The effective hole mass of crystals that contain sulfur: a search for a given value

Calculations with PBEsol+D3(BJ) in GPAW are performed on one candidate at a time to find which of 14 crystals that contain sulfur has an effective hole mass of 0.93 mₑ, within 0.05 mₑ. The calculations were carried out on structures that had already been relaxed with r2SCAN+D3(BJ).

The minimum direct gap of each candidate, known from earlier calculations, is listed in the following table.

| candidate | minimum direct gap (eV) |
|---|---|
| In4Se3S (P3m1) | 0.424 |
| GaSb3Te2SeS3 (Cm) | 0.531 |
| Ga4Se3S (Cm) | 1.030 |
| Sn3Se4S2 (P3m1) | 0.999 |
| Al8Te2Se3S3 (Cm) | 1.170 |
| GaInS2 (P6_3mc) | 0.955 |
| Cd3Bi2S2Cl8 (C2/m) | 2.673 |
| GaIn3S4 (P3m1) | 0.746 |
| Zn3Bi2S2Cl8 (C2/m) | 2.690 |
| In8Te2Se3S3 (Cm) | 0.352 |
| AgBiSCl2 (Cmcm) | 0.875 |
| Ga4Se3S (P3m1) | 1.012 |
| SiSeS (P3m1) | 1.498 |
| SnS2 (CdI2 type) | 1.830 |

For crystals that contain sulfur, it is known from earlier results that the effective hole mass is mostly larger where the minimum direct gap is larger. This relation served as a guide in the search.

A value of 1.40 mₑ is found for the first candidate, Zn3Bi2S2Cl8. The value is too high, and SnS2, having a smaller minimum direct gap of 1.830 eV, is therefore examined. It gives 1.07 mₑ. From a straight line through the last two points, the target is expected near a minimum direct gap of 1.465 eV. Among those remaining, SiSeS (1.498 eV) is nearest, and its calculation gives 0.51 mₑ. No further crystal was identified. From the results obtained so far and the rule used to guide the search, the desired crystal is expected to have a minimum direct gap between 1.498 eV and 1.830 eV, yet none of the remaining candidates falls in this interval. The closest value was found for SnS2, at 1.07 mₑ.